**The minimum optical phonon frequency of crystals of the WC type and the closest match to a target**

Among 14 crystals of the WC type, which one reaches a minimum optical phonon frequency of 178.5 cm⁻¹ within 20.0 cm⁻¹? PBEsol calculations in the unnamed plane-wave code test one candidate at a time. Each candidate's mean nearest-neighbour distance, as found in earlier calculations, appears in the table below.

| candidate | mean nearest-neighbour distance (Å) |
|---|---|
| AgPt | 2.766 |
| TaC | 2.256 |
| LiPt | 2.628 |
| RhW | 2.719 |
| ZnPt | 2.625 |
| MgRu | 2.730 |
| NbC | 2.258 |
| CuIr | 2.628 |
| GaAg | 2.767 |
| LaLu | 3.514 |
| NbP | 2.524 |
| AuPt | 2.783 |
| CuPt | 2.643 |
| LiPd | 2.610 |

Among crystals of the WC type, a larger mean nearest-neighbour distance has mostly gone with a lower minimum optical phonon frequency in earlier results, and the search uses this as a guide.

For the first candidate, AgPt, the minimum optical phonon frequency comes out as 63.9 cm⁻¹.

To raise the result, a crystal with a smaller mean nearest-neighbour distance is taken: NbP (2.524 Å). Its result is 342.8 cm⁻¹.

The last two results, joined by a straight line, call for a mean nearest-neighbour distance near 2.667 Å. Among those left, CuPt (2.643 Å) is closest. It gives 98.5 cm⁻¹.

A straight line through the two latest results gives about 2.604 Å for the mean nearest-neighbour distance. The nearest candidate left, LiPd at 2.610 Å, gives 191.3 cm⁻¹.

This crystal meets the target of 178.5 cm⁻¹ within the tolerance and is the one that was looked for.